Using PBEsol in the unnamed plane-wave code, we calculate the formation energy of 11 crystals that contain sulfur one at a time until one reaches −0.64 eV/atom, within 0.03 eV/atom. Each candidate's mean atomic mass is known already. These values are listed below.

| candidate | mean atomic mass (u) |
|---|---|
| Cu2GeSe2S (Cmc2_1) | 65 |
| Ba4Co2Cu4Se3SO4 (Amm2) | 70 |
| In2TeS (P2_1/m) | 97 |
| In2CuAgS4 (I-4) | 66 |
| Zn6TeSe3S2 (P2) | 68 |
| Cd5HgS6 (P3m1) | 80 |
| Zn3SeS2 (Cm) | 57 |
| AlCuS2 (I-42d) | 39 |
| In4Cu4Te3SeS4 (P1) | 81 |
| Hg6Se5S (P3m1) | 136 |
| Zr2Hf2SnS10 (R-3m) | 65 |

Among crystals that contain sulfur, a higher mean atomic mass has mostly gone together with a higher formation energy in earlier results. This trend, which we apply only within crystals that contain sulfur, guides our choice.

In2TeS is calculated first, and its formation energy is −0.33 eV/atom. The result is too high, so we pick Ba4Co2Cu4Se3SO4, which has a lower mean atomic mass of 70 u. Its calculation gives −1.32 eV/atom. A linear estimate based on the last two results gives a mean atomic mass of about 89 u, and In4Cu4Te3SeS4, with 81 u, is closest among the remaining candidates. Its result is −0.34 eV/atom. Drawing a straight line through the last two results, we expect the target near a mean atomic mass of 78 u. The closest remaining candidate is Cd5HgS6 (80 u), which yields −0.57 eV/atom. After four runs, the search stops without finding the crystal it was meant to find. The rule behind the search and the values obtained so far place the wanted mean atomic mass between 70 u and 80 u, but no remaining candidate has a mean atomic mass in that range. Of the crystals computed, Cd5HgS6 came closest, with −0.57 eV/atom.